Finding the biaxial strain in the (100) plane that gives MgCd2Te2S (Imm2) the wanted mean nearest-neighbour distance

The question is at which biaxial strain in the (100) plane the mean nearest-neighbour distance of MgCd2Te2S (Imm2) comes to 2.709 Å, within 0.001 Å. It is settled by PBE calculations run in VASP. Runs are possible only at 0, +1, +2 and +3 %.

Starting at 0 %: 2.692 Å. Current result too low, and stretching a crystal usually moves its atoms apart, so the search moves to +1 %. Result: 2.700 Å.

By a straight line through the last two points, the target lies at about +2.1 %. The run at +2 %, the closest setting available, gives 2.709 Å. Target reached within the tolerance after three runs, so no further runs are needed.